**A crystal with a chosen elastic constant C33 among crystals of space group P4/mmm**

Which of 14 crystals of space group P4/mmm has an elastic constant C33 of 157.57 GPa, within 10.00 GPa? The elastic constant C33 was calculated with PBEsol in the unnamed code, one candidate at a time.

Earlier calculations give the following values of mean nearest-neighbour distance for the candidates.

```json
[
  {"candidate": "NbIr", "mean nearest-neighbour distance (Å)": 2.78},
  {"candidate": "ZnNiPd2", "mean nearest-neighbour distance (Å)": 2.57},
  {"candidate": "Mn6AlAuC2", "mean nearest-neighbour distance (Å)": 2.06},
  {"candidate": "Ta2CoRu", "mean nearest-neighbour distance (Å)": 2.66},
  {"candidate": "InCuAu2", "mean nearest-neighbour distance (Å)": 2.84},
  {"candidate": "MgZr2BrN3", "mean nearest-neighbour distance (Å)": 2.24},
  {"candidate": "Ti5Ru3", "mean nearest-neighbour distance (Å)": 2.62},
  {"candidate": "NiAgRu2", "mean nearest-neighbour distance (Å)": 2.58},
  {"candidate": "ZrSF2", "mean nearest-neighbour distance (Å)": 2.17},
  {"candidate": "TiVB2", "mean nearest-neighbour distance (Å)": 2.18},
  {"candidate": "TiTaAl2", "mean nearest-neighbour distance (Å)": 2.81},
  {"candidate": "GaNi5As", "mean nearest-neighbour distance (Å)": 2.36},
  {"candidate": "Ta3GaRu2", "mean nearest-neighbour distance (Å)": 2.73},
  {"candidate": "SrCaS2", "mean nearest-neighbour distance (Å)": 2.91}
]
```

Within crystals of space group P4/mmm, the mean nearest-neighbour distance and the elastic constant C33 have mostly moved in opposite directions in earlier results: a larger mean nearest-neighbour distance, a lower elastic constant C33. That helps decide where to look.

The search begins with MgZr2BrN3, which gives 260.29 GPa. The result lies above the target. We therefore moved to a larger mean nearest-neighbour distance and tried ZnNiPd2 (2.57 Å), which gives 232.70 GPa. That is too high, so a crystal with a larger mean nearest-neighbour distance comes next: NbIr, with a mean nearest-neighbour distance of 2.78 Å. It gives 471.59 GPa. With NbIr the value went the wrong way, contrary to the rule of thumb. Clearly the mean nearest-neighbour distance does not decide everything, and the search goes on. Since the value is too high, the next candidate should have a larger mean nearest-neighbour distance. That is SrCaS2, at 2.91 Å, and it yields 130.28 GPa. Drawing a straight line through the two most recent results gives a mean nearest-neighbour distance of roughly 2.90 Å. Among those left, InCuAu2 (2.84 Å) is nearest, and its result is 160.12 GPa. That matches the target of 157.57 GPa, and the search ends with this crystal.